At which share of Ge replaced by Si does the formation energy of Li9Ge4 (P6_3/mmc) come to -0.359 eV/atom, to within 0.009 eV/atom? This is answered here by PW91 calculations using SIESTA. Only the settings 0, 37.5, 62.5, 87.5 and 100 % can be used for runs.

The search is begun at 37.5 %, where -0.338 eV/atom is found. As the result is too high and a single run does not indicate the direction, a second calculation is performed at 62.5 %, yielding -0.310 eV/atom.

Moving this way led away from the target, so the next run is made at 0 %, yielding -0.383 eV/atom. The results for 0 % and 37.5 %, two adjacent settings, bracket the target of -0.359 eV/atom, yet neither lies within the tolerance, so no setting can be given. Of the two, 37.5 % comes closest, with -0.338 eV/atom. The target is reached at about 20 % when a straight line is drawn between the two results.